# On the biaxial strain in the (001) plane required for a given strain normal to the plane of PdPb2 (I4/mcm)

Calculations with PBE, performed in SIESTA 5.4.2, are used to determine the biaxial strain in the (001) plane at which PdPb2 (I4/mcm) attains a strain normal to the plane of 1.12 %, to within 0.10 %. The set of settings at which calculations were possible is limited to -1, -0.5, +0.5 and +1 %.

The starting point is +1 %, for which the calculation returns -0.96 %. The search has so far produced a value that is too low. As a crystal that is stretched in a plane usually gets thinner across it, the next run is made at -0.5 %, which returns 0.51 %. The last two results, joined by a straight line, indicate a setting of about -1.12 %. The next run uses the closest available value, -1 %, and gives 1.11 %. The target is thus reached within the tolerance, and the search ends here.